The question is at which biaxial strain in the (100) plane the volume per atom of Li2PdO2 (Immm) reaches 11.1 Å³, within 0.1 Å³. Calculations with RPBE in SIESTA answer it. The only settings that can be computed are 0, +1, +2 and +3 %.

At +2 %, the first run gives 11.5 Å³. The current value is too high. From physics, stretching a crystal usually gives it more volume. The search therefore moves to 0 %. This run gives 11.1 Å³. This is within the tolerance of the target. The search stops here.